There are 10 crystals that contain tellurium to choose from. The aim is an effective electron mass of 0.572 mₑ, within 0.020 mₑ. Candidates are calculated one after the other with r2SCAN in VASP.

For each candidate, the band gap has already been calculated. We collect these values here.

| candidate | band gap (eV) |
|---|---|
| Li2SiTe3 (Imm2) | 0.43 |
| Cs2K3AgTeO2 (P-4m2) | 1.45 |
| Sb2TeSeS (Cc) | 1.21 |
| AlCd2AgTe4 (Amm2) | 0.63 |
| Ge5Te4S (Cm) | 0.60 |
| TlAgTe (P4/nmm) | 0.73 |
| BaTeF6 (Fdd2) | 5.92 |
| Al2CuAgTe4 (Aem2) | 0.61 |
| ZnInAsTe (R3m) | 0.61 |
| Mg4Te2SeS (P3m1) | 2.32 |

The choice is guided by a trend. For crystals that contain tellurium, those with a larger band gap mostly show a larger effective electron mass.

First, AlCd2AgTe4 is calculated. Its effective electron mass is 0.110 mₑ. The value is too low. A larger band gap is called for, so Sb2TeSeS comes next (1.21 eV). The result is 0.345 mₑ. The last two results define a straight line. It reaches the target at a band gap of about 1.77 eV. Among those left, Cs2K3AgTeO2 is closest, at 1.45 eV, and gives 0.566 mₑ. This is the crystal we were looking for.